Of 11 crystals that contain vanadium, the aim was to identify one with a volume per atom of 13.2 Å³, to within 1.0 Å³. The volume per atom was obtained with PBE in the unnamed code, candidate by candidate.

The mean atomic mass of each candidate was already known and is listed in the following table.

```
candidate,structure,mean atomic mass (u)
MgV3,Cu3Au type,44
Sr2V,P-3m1,75
CsV,Fd-3m,92
VMo3S8,P-3m1,50
VCuSi3,P4mm,40
VMo3S8,R-3m,50
RbVO2,P4/mmm,42
CsVCoN3,P4/mmm,47
V2SO,P4/mmm,37
Sr2V,I4/mmm,75
V2MoS6,P-31m,43
```

Earlier results for crystals that contain vanadium showed that those with a higher mean atomic mass mostly had a larger volume per atom, and this guided the choice of candidates. The calculation for V2MoS6, the first candidate, gave 20.2 Å³. To bring the value down, the search moved to a lower mean atomic mass: V2SO, with 37 u, gave 12.7 Å³. The search therefore ended with this crystal, which came within the tolerance of the target.